The task is to find the strain along [1-100] under uniaxial stress at which WN (WC type) has a Fermi velocity of 7.224 ×10⁵ m/s, to within 0.010 ×10⁵ m/s. The calculations use LDA in the unnamed plane-wave code. Keep in mind that runs are possible only at 0, +1.2, +2.4 and +3.6 %.

The first run, at +1.2 %, gives 7.304 ×10⁵ m/s.

Too high. With only one point we do not yet know which way to move, so we run at +2.4 % and get 7.217 ×10⁵ m/s. Since this lies within the tolerance, we stop here.